This entry looks for the biaxial strain in the (001) plane at which Al2CoAg (P4/mmm) has a Fermi velocity of 5.96 ×10⁵ m/s, within 0.04 ×10⁵ m/s. The runs use PBEsol in VASP 6.6.1. Calculations can be run at -3.6, -2.4, -1.2 and 0 % and at no other settings.

The first calculation is done at 0 %. It gives 6.42 ×10⁵ m/s. The search began at the end of the range. That first value was too high. So the remaining settings all lie on one side. Next comes −1.2 %, which gives 6.29 ×10⁵ m/s. The next setting comes from a straight line through the last two runs, which gives about −4.2 %. The nearest available choice is −3.6 %. The run there gives 5.55 ×10⁵ m/s. The last two points, joined by a straight line, meet the target at about −2.3 %. The closest setting on offer is −2.4 %. There the value is 5.97 ×10⁵ m/s. This lies close enough to the target of 5.96 ×10⁵ m/s. The search stops after four runs.